Question: at which strain along [0001] under uniaxial stress does the mean nearest-neighbour distance of PbTe (NiAs type) reach 3.307 Å, within 0.001 Å? I answer it with MACE-MPA-0 calculations in MACE 0.3.16. I can only run the calculations at -2, -1, 0, +1 and +2 %.

First run at 0 %: 3.297 Å. Stretching a crystal usually moves its atoms apart. With the current value too low, that points me to +1 %, and the run there gives 3.302 Å. Drawing a straight line through the last two results, I expect the target near +2.0 %. I run the closest setting, +2 %, and get 3.307 Å. This is close enough to 3.307 Å, and the search ends.